The question here is at which share of Lu replaced by Y the band gap of LuNiSb (half-Heusler) reaches 0.38 eV, within 0.01 eV. We answer it with r2SCAN calculations in the unnamed plane-wave code. Only a fixed set of settings is available for runs, namely 0, 25, 50, 75 and 100 %.

Our first run is at 50 %, with a result of 0.34 eV. The value is too low, but one run does not show the direction. We try 25 % next and get 0.33 eV. Moving the other way, the run at 100 % gives 0.40 eV. Drawing a straight line through the last two results puts the target near 79 %. We run the closest setting, 75 %, and get 0.37 eV. This is close enough to the target of 0.38 eV, which ends the search after four runs.

The table below collects every run from this page, in the order they were made.

| share replaced (%) | band gap (eV) |
|---|---|
| 50 | 0.34 |
| 25 | 0.33 |
| 100 | 0.40 |
| 75 | 0.37 |